At which strain along [1-100] under uniaxial stress does the transverse strain of GaAlN2 (P3m1) come to 0.50 %, within 0.05 %? Calculations with PBE in VASP answer this. The set of permitted settings is -2, -1, +1 and +2 %. Runs outside this set are not possible.

Starting at +2 %, the calculation gives −0.46 %. A crystal that is stretched in one direction usually shrinks across it. With the value too low, this points to +1 % as the next setting. Result: −0.23 %. A straight line through the last two runs reaches the target at about −2.2 %. The nearest available setting is −2 %, which gives 0.48 %. The target of 0.50 % is met within tolerance, and the search stops here.